### Screening of crystals that contain oxygen for a target density

Among 10 crystals that contain oxygen, a crystal with a density of 5.856 g/cm³, within 0.200 g/cm³, was sought. The density was calculated for one candidate at a time with PBE in VASP 6.6.1. For all candidates, the mean atomic mass is already known and is given in the following table.

```
candidate	structure	mean atomic mass (u)
LiO2	Pnnm	13
La2YAl3O9	P-3m1	39
Zn4Se3O	Amm2	64
Tl6WO6	R-3	116
MgPb2TeO6	Fm-3m	66
KLaTaInO6	P4mm	57
BaZrAl2O6	R32	38
KZr2AlO6	Amm2	34
BaNa2MgP2O8	P-3	28
LuTlO2	R-3m	103
```

The choice of candidates relied on earlier results for crystals that contain oxygen, in which the density is mostly higher where the mean atomic mass is higher.

Starting with LuTlO2, the density comes out as 10.240 g/cm³. Too high. Moving to a lower mean atomic mass, the next candidate is La2YAl3O9 (39 u), which yields 6.066 g/cm³. This is above the target, so a crystal with a lower mean atomic mass was chosen next: KZr2AlO6, whose mean atomic mass is 34 u. It gives 3.071 g/cm³. This is below the target, so a crystal with a higher mean atomic mass was chosen next: BaZrAl2O6, whose mean atomic mass is 38 u. It gives 5.606 g/cm³. The search ended without a match. From the results obtained and the selection rule, the target crystal is expected to have a mean atomic mass between 38 u and 39 u, but none of the untried candidates falls in this interval. The closest value was obtained for La2YAl3O9, at 6.066 g/cm³.